In this example we had 14 crystals that contain chlorine and wanted to find one with a density of 4.88 g/cm³, within 0.10 g/cm³. We calculated the density with rev-vdW-DF2 in VASP 6.6.1, one candidate at a time.

The table below lists the mean atomic mass of each candidate, which was already known before the search.

| candidate | structure | mean atomic mass (u) |
|---|---|---|
| CsScBr2Cl | P4/mmm | 74.62 |
| MoSnCl4 | P2/m | 59.41 |
| PbCl2 | Cmce | 92.70 |
| Mn2PCl | P3m1 | 44.08 |
| I3ClF12 | Cm | 40.26 |
| GeSn3AsS2Cl | Pm | 75.41 |
| CuCl2 | Pnnm | 44.82 |
| MnNiI2Cl2 | Cm | 73.06 |
| NbMnCl6 | P-31m | 45.07 |
| Tl2NCl | Pmn2_1 | 114.55 |
| Ga2NCl | P-6m2 | 47.23 |
| Co2I3Cl3 | Amm2 | 75.61 |
| ZrTiCl6 | P-31m | 43.97 |
| CuBiTeCl2 | Cmcm | 94.21 |

Among crystals that contain chlorine, a higher mean atomic mass had mostly gone together with a higher density in earlier results. This pattern helped us decide which candidate to try.

We began with Tl2NCl and obtained a density of 7.92 g/cm³. The last value was too high, so we looked for a lower mean atomic mass. With 59.41 u, MoSnCl4 fit, and it gave 4.18 g/cm³. We drew a straight line through the last two results. It reached the target at a mean atomic mass of about 69.73 u, so we took MnNiI2Cl2, the closest remaining candidate at 73.06 u. It gave 4.72 g/cm³. A straight line through the last two results put the target at a mean atomic mass of about 77.10 u. Of the candidates left, Co2I3Cl3 came nearest (75.61 u), and it gave 4.69 g/cm³. Against the rule of thumb, Co2I3Cl3 took us further from the target. This showed that the mean atomic mass alone did not decide the result, and the search went on. Since the value was too low, the next candidate needed a higher mean atomic mass. We took PbCl2 (92.70 u), which gave 4.89 g/cm³. Since this matched the target of 4.88 g/cm³ closely enough, we had found the crystal we wanted.